Mean nearest-neighbour distance across crystals that contain cobalt

Target: a mean nearest-neighbour distance of 2.687 Å, within 0.010 Å. The candidates are 13 crystals that contain cobalt. We run r2SCAN calculations in GPAW, one crystal after another.

We list the mean atomic mass of each candidate, which is already known.

```
candidate     structure  mean atomic mass (u)
NbCo2Ir          P4/mmm                 100.7
CoNiSi2          P2_1/m                  43.4
CoP2               Pa-3                  40.3
LiCo2Ge         Heusler                  49.4
CoNiPdRuSi8          Cm                  45.8
ZrCo6Si6         P6/mmm                  47.2
HfCoPt2Si4           Pm                  92.5
CoPt3Si4             Pm                  94.6
Ti2CoCu          P4/mmm                  54.6
CoPtW2             Pmm2                 155.4
Al2Co         CdI2 type                  37.6
Al6CoPtRu4       P4/mmm                  68.3
Co5Ni2Si2Ge2       P3m1                  55.8
```

In earlier results for crystals that contain cobalt, candidates whose mean atomic mass is higher mostly have a mean nearest-neighbour distance that is larger. We rely on this when choosing. First up is Co5Ni2Si2Ge2, with a mean nearest-neighbour distance of 2.323 Å. This is too low. So we pick a crystal with a higher mean atomic mass: CoPtW2, at 155.4 u. It gives 2.684 Å. The target is met by CoPtW2, which gives 2.684 Å, after two runs.